Find the biaxial strain in the (0001) plane for which the minimum optical phonon frequency of AlBN2 (P3m1) equals 149 cm⁻¹, within 1 cm⁻¹. The calculations use PBEsol and run in VASP. A calculation is possible at -3, -2, -1 and 0 %, but at no other setting.

At −3 %, the first calculation gives 141 cm⁻¹.

Since the first run sits at the end of the range and gives a value that is too low, only one direction is open. We try −2 %. This gives 147 cm⁻¹.

The direction was right. The step was too small. A run at 0 % gives 156 cm⁻¹.

Between −2 % and 0 % the value passes the target. We run at −1 % and get 152 cm⁻¹.

No setting meets the tolerance. The target 149 cm⁻¹ falls between the results for −2 % and −1 %, which are neighbouring settings. The closer of the two is −2 %. It gives 147 cm⁻¹. A linear estimate puts the target at about −1.6 %.